### SnSiO4 (Cmmm): adjusting biaxial strain in the (001) plane to reach a required minimum direct gap

Problem: determine the biaxial strain in the (001) plane that gives SnSiO4 (Cmmm) a minimum direct gap of 1.49 eV ± 0.02 eV. Method: LDA, as run in Quantum ESPRESSO 7.5. Structural relaxation preceded the calculations and was done with PBE. The admissible settings are -1.5, -0.75, 0, +0.75 and +1.5 %, and no values between them are computed.

The search starts at +0.75 %. The result there is 1.60 eV. The target is lower than this. A second run, at -0.75 %, is needed to see in which direction to proceed, and it gives 1.83 eV. A linear estimate gives about +1.47 %. The next run uses the nearest available setting, +1.5 %, and yields 1.50 eV. This is within the tolerance, so the search ends.